At what biaxial strain in the (0001) plane does the density of Mg2Cd2TeSe3 (P3m1) come to 4.338 g/cm³, within 0.009 g/cm³? This is settled by calculations with PBE in the unnamed plane-wave code. Calculations are available only at 0, +1.2, +2.4 and +3.6 %.

The first run, at 0 %, gives 4.405 g/cm³. The value so far is too high. Since stretching a crystal usually lowers its density, the next setting is +1.2 %, which gives 4.344 g/cm³. The search thus ends after two runs, the target of 4.338 g/cm³ being met within the tolerance.